## Which of the crystals of three elements has the required elastic constant C12

Problem: find one of 9 crystals of three elements with an elastic constant C12 of 145.11 GPa, allowing 5.00 GPa. Calculations use r2SCAN+SOC in the unnamed code, one candidate at a time.

The table lists the mean nearest-neighbour distance of every candidate, taken from earlier calculations.

| candidate | structure | mean nearest-neighbour distance (Å) |
|---|---|---|
| Ga4PN3 | P-43m | 2.03 |
| Sr3BiP | Pm-3m | 3.12 |
| PdRuSi2 | P4/mmm | 2.56 |
| Na2CdGe | F-43m | 3.01 |
| PdMoSi2 | P4/mmm | 2.59 |
| Y2Al5In | I4/mmm | 3.04 |
| Cs2SnBr6 | Fm-3m | 2.91 |
| Cs2SnCl6 | Fm-3m | 2.73 |
| Sr3BiN | Pm-3m | 2.83 |

Among crystals of three elements, a larger mean nearest-neighbour distance mostly goes with a lower elastic constant C12, according to earlier results. The search uses this rule. For Cs2SnCl6, the first candidate, the calculation gives 8.47 GPa. The result is below target, so a smaller mean nearest-neighbour distance is called for. PdRuSi2 has 2.56 Å and comes out at 144.69 GPa. The result meets the target of 145.11 GPa, so this is the crystal that was looked for.